**Matching a required c-axis lattice thermal conductivity at 300 K within a set of crystals that contain mercury**

Which of 9 crystals that contain mercury reaches a c-axis lattice thermal conductivity at 300 K of 0.6 W/(m K) within 0.1 W/(m K)? I address this with PET-MAD-S 1.6 calculations in UPET 0.3.1, one candidate after another. Earlier calculations give the Debye temperature for each candidate, as summarised below.

```json
[
  {"candidate": "MgHgSe2 (P-4m2)", "elastic Debye temperature (K)": 182.50},
  {"candidate": "CaHgF4 (P4/mmm)", "elastic Debye temperature (K)": 311.54},
  {"candidate": "HgAl2Se4 (I-4)", "elastic Debye temperature (K)": 228.14},
  {"candidate": "MgHg4S5 (I-4m2)", "elastic Debye temperature (K)": 165.80},
  {"candidate": "ZnHgS2 (P3m1)", "elastic Debye temperature (K)": 216.03},
  {"candidate": "CaHgF4 (P4/nmm)", "elastic Debye temperature (K)": 306.17},
  {"candidate": "Zn3Hg3Se2S4 (P3m1)", "elastic Debye temperature (K)": 207.14},
  {"candidate": "Cd2HgSeS2 (I-4m2)", "elastic Debye temperature (K)": 171.58},
  {"candidate": "Al2HgTe4 (I-4)", "elastic Debye temperature (K)": 184.80}
]
```

For crystals that contain mercury, earlier results indicate that the c-axis lattice thermal conductivity at 300 K is mostly higher where the Debye temperature is higher. This guides my choice. I begin with Al2HgTe4 and find a c-axis lattice thermal conductivity at 300 K of 1.9 W/(m K). Since the value is too high, the next candidate should have a lower Debye temperature. I take MgHg4S5 (165.80 K), which yields 0.7 W/(m K). This crystal is the one sought, as its value is close enough to 0.6 W/(m K) to meet the tolerance.